### Picking one of the crystals of space group P-4m2 by its minimum direct gap

In this example we search among 11 crystals of space group P-4m2. The goal is a minimum direct gap of 0.823 eV, within 0.060 eV. We run HSE06@PBE calculations in GPAW 26.7.0, one candidate after another. Keep in mind how the structures were prepared. They were relaxed earlier with PBEsol. The mean atomic mass does not need to be calculated. The table below gives it for every candidate.

```json
[
  {"candidate": "BeHgS2", "mean atomic mass (u)": 68.4},
  {"candidate": "YGaN2", "mean atomic mass (u)": 46.7},
  {"candidate": "SiC3", "mean atomic mass (u)": 16.0},
  {"candidate": "Cd2SeS", "mean atomic mass (u)": 84.0},
  {"candidate": "Cs2Ge2I3Cl3", "mean atomic mass (u)": 89.8},
  {"candidate": "Al2Ga2SbAs3", "mean atomic mass (u)": 67.5},
  {"candidate": "Al3InSb4", "mean atomic mass (u)": 85.4},
  {"candidate": "GeSnO4", "mean atomic mass (u)": 42.6},
  {"candidate": "ZrSO", "mean atomic mass (u)": 46.4},
  {"candidate": "GaAl3N4", "mean atomic mass (u)": 25.8},
  {"candidate": "CsKCdSe2", "mean atomic mass (u)": 88.5}
]
```

The mean atomic mass is a good guide here. For crystals of space group P-4m2, earlier results show that a higher mean atomic mass mostly means a smaller minimum direct gap. We choose candidates with this in mind.

1. The search starts at GaAl3N4. There the minimum direct gap is 4.626 eV.
2. The value lies above the target. The next candidate should have a higher mean atomic mass. Cs2Ge2I3Cl3 has 89.8 u, and it gives 0.808 eV.

That is a match. The crystal meets the target of 0.823 eV, and the search ends after two runs.